**Finding the biaxial strain in the (0001) plane that sets the density of LaMg2Ni9 (R-3m)**

For LaMg2Ni9 (R-3m), the biaxial strain in the (0001) plane is changed until the density is 7.529 g/cm³, within 0.010 g/cm³. All runs are done with PBEsol in VASP. Only the values -1, -0.5, 0, +0.5 and +1 % can be sampled in the calculations.

The first run, at -0.5 %, gives 7.576 g/cm³. The value so far is too high. We know that stretching a crystal usually lowers its density. The next run therefore used +0.5 %. It gave 7.477 g/cm³. From a straight line through the last two points, the target lies at about -0.03 %. The run at 0 % gives 7.526 g/cm³. This is within the tolerance of the target. The search ends here.

The following table gives all runs above, in the sequence in which they were made.

```
strain (%),density (g/cm³)
-0.5,7.576
0.5,7.477
0,7.526
```